The volume per atom of crystals of space group P4/m: a search for a target value

Here we search among crystals. There are 11 crystals of space group P4/m to choose from. We want a volume per atom of 11.311 Å³ (within 0.300 Å³). Each calculation uses the unnamed code with r2SCAN and covers one candidate. Below is the known mean atomic mass of each candidate.

```
candidate  mean atomic mass (u)
Ti2Ga3                       61
Te3SeO12                     41
Li2NbSbO6                    32
CrReS6                       54
Ta2Al3                       89
Li2WSnO6                     41
Li2BiSbO6                    44
Ta2Ga3                      114
Mg4GaNi5                     46
Ta2In3                      141
VCrNi8                       57
```

We can use a trend seen in crystals of space group P4/m. Those with a higher mean atomic mass mostly have a larger volume per atom.

We start with CrReS6. The result is 19.340 Å³.

Too high, so the next pick has a lower mean atomic mass. That is Li2NbSbO6, at 32 u, and it comes out at 11.211 Å³.

So this is the crystal that matches the target of 11.311 Å³. The search ends.